Which of 10 crystals that contain indium has an effective hole mass of 0.58 mₑ, within 0.02 mₑ? We calculate the effective hole mass with r2SCAN in VASP, one candidate at a time.

The table below lists the band gap for every candidate, taken from earlier calculations.

```
candidate,structure,band gap (eV)
InAgS2,I-42d,0.8
ScAlIn2N4,R-3m,2.2
YSc5In2N8,R3m,1.0
Sc2Al3In2N7,R3m,1.3
AlGaIn6Te8,Amm2,0.4
Al3In2As4P,Cm,1.5
Y2Sc2InN5,C2/m,1.2
Ga3InAs4,Amm2,0.4
Al2In2Sb3As,Pmm2,0.7
AlInAs2,Cm,1.1
```

Within crystals that contain indium, a crystal with a larger band gap mostly also has a larger effective hole mass, according to earlier results. The choice of the next candidate rests on this. The search starts with Ga3InAs4. Its effective hole mass is 0.08 mₑ. Since the result falls short of the target, the next candidate has a larger band gap. We take Al3In2As4P (1.5 eV) and find 0.40 mₑ. A linear estimate from the last two results places the target near a band gap of 2.1 eV. We take ScAlIn2N4, the closest of those left at 2.2 eV, and obtain 0.59 mₑ. The result meets the target of 0.58 mₑ, so this crystal is the one sought.